Out of 10 crystals with the rock-salt structure, which one has a volume per atom of 22.1 Å³ (within 0.6 Å³)? To find out, we calculated the volume per atom for the candidates one after the other, using WC in GPAW 26.7.0. To guide the search, the table shows the known mean atomic mass of each candidate.

```
candidate  mean atomic mass (u)
LiI                          67
CdS                          72
TaGe                        127
CeS                          86
LiH                           4
AlAs                         51
CdSe                         96
CdTe                        120
NbN                          53
CdO                          64
```

Among crystals with the rock-salt structure, earlier results show that a larger volume per atom is mostly found where the mean atomic mass is higher. This guided our choice.

We started with AlAs, which gives 18.2 Å³. That falls short of the target. Moving to a higher mean atomic mass, we tried CdS at 72 u, which gives 19.6 Å³. Following a straight line through the last two points, the target should be at a mean atomic mass of roughly 109 u. CdTe (120 u) is the closest remaining candidate, and it gives 26.9 Å³. A straight line through the last two results puts the target at a mean atomic mass of about 88 u. Of the candidates left, CeS comes nearest (86 u), and it gives 22.2 Å³. So this is the crystal we were looking for.